The question here is which biaxial strain in the (0001) plane brings the density of Ta2W3C2N3 (P3m1) to 15.73 g/cm³ within 0.02 g/cm³, and we address it with PBEsol in VASP. Because the runs could be performed only at -0.5, 0, +0.5 and +1 %, the search for the wanted value is restricted to these settings.

At 0 %, the initial run gives 15.62 g/cm³. The value so far was too low. Because stretching a crystal usually lowers its density, the next run used −0.5 %, which gave 15.74 g/cm³. That is close enough to the target of 15.73 g/cm³, and the search is complete after two runs.